We search 12 bismuth-doped crystals for one with a change in volume per atom of 3.37 % within 0.20 %, calculating the change in volume per atom with PBEsol in VASP for one candidate at a time.

Earlier calculations report the distance to the site's neighbours of all candidates, and the table below summarises these values.

```
candidate   crystal structure                      defect  mean distance to neighbours (Å)
Si3Sn3N8                   Pm  Bi-doped, cell of 28 atoms                            2.194
Zr2Hf2N3                  R3m  Bi-doped, cell of 28 atoms                            2.487
Si9Ge                     I-4  Bi-doped, cell of 40 atoms                            2.652
NiSi2                fluorite  Bi-doped, cell of 24 atoms                            2.518
MgAlInO4                  R3m  Bi-doped, cell of 28 atoms                            2.228
ZnAu2SnTe4              I-42m  Bi-doped, cell of 32 atoms                            2.988
CdHg2Se3                 P3m1  Bi-doped, cell of 24 atoms                            2.836
HfNbCN                    R3m  Bi-doped, cell of 28 atoms                            2.378
HfC                    P6_3mc  Bi-doped, cell of 32 atoms                            2.539
La4Sb3                  I-43d  Bi-doped, cell of 28 atoms                            3.357
Cd4TeSe3               P4/mmm  Bi-doped, cell of 32 atoms                            2.942
Cd5HgTe3S3               P3m1  Bi-doped, cell of 36 atoms                            2.819
```

The choice follows a trend from earlier results for bismuth-doped crystals: those with a larger distance to the site's neighbours mostly show a smaller change in volume per atom.

The search begins with Bi-doped Si9Ge, which yields 1.36 %. To bring the value up, we select Bi-doped HfNbCN, whose distance to the site's neighbours of 2.378 Å is smaller, and obtain 3.50 %. The result identifies this crystal as the one sought.